Sought: a crystal among 12 films with (110) faces with a surface energy of 1.41 J/m², to within 0.08 J/m². Calculations use PBEsol in VASP 6.6.1, one candidate after another. Each candidate's mean nearest-neighbour distance is known from earlier calculations and appears in the following table.

| candidate | crystal structure | film | mean nearest-neighbour distance (Å) |
|---|---|---|---|
| FeNi2Pt(110) | Pmmm | 6.3 Å | 2.484 |
| TiZnPd2(110) | P4/mmm | 9.1 Å | 2.599 |
| YSc4N5(110) | C2/m | 9.1 Å | 2.091 |
| AlCuRu(110) | half-Heusler | 6.0 Å | 2.414 |
| KHg2(110) | Imma | 6.5 Å | 3.152 |
| TiZn(110) | CsCl type | 4.4 Å | 2.586 |
| AlCu(110) | P4/mmm | 10.0 Å | 2.556 |
| AuSn(110) | CsCl type | 12.3 Å | 2.948 |
| PdRh(110) | P4/mmm | 7.7 Å | 2.644 |
| CsTlICl(110) | P4mm | 17.1 Å | 3.134 |
| MgCdSe2(110) | I-42d | 6.4 Å | 2.540 |
| SmCd(110) | CsCl type | 5.4 Å | 3.190 |

The choice rests on earlier results for films with (110) faces, in which a larger mean nearest-neighbour distance mostly comes with a lower surface energy. First up is CsTlICl(110), with a result of 0.08 J/m². That lies below the target. Choosing a smaller mean nearest-neighbour distance leads to TiZnPd2(110), at 2.599 Å, which gives 1.38 J/m². This crystal is the one that was looked for, so the search ends here.